For NiSb (NiAs type), which thickness of a film with (10-10) faces brings the density of states near the Fermi level to 0.653 states/eV per atom, within 0.020 states/eV per atom? Each trial is an r2SCAN calculation in VASP. Before these calculations, the structures had been relaxed with PBE. The available settings are 3.4, 6.9, 10.3 and 13.7 Å. There are no runs at any other setting.

First run, at 3.4 Å: 1.082 states/eV per atom. We started at one end of the settings and landed too high. So the search continues on the only side left, with 10.3 Å, giving 0.659 states/eV per atom. This lies within the tolerance of the target, and the search is done.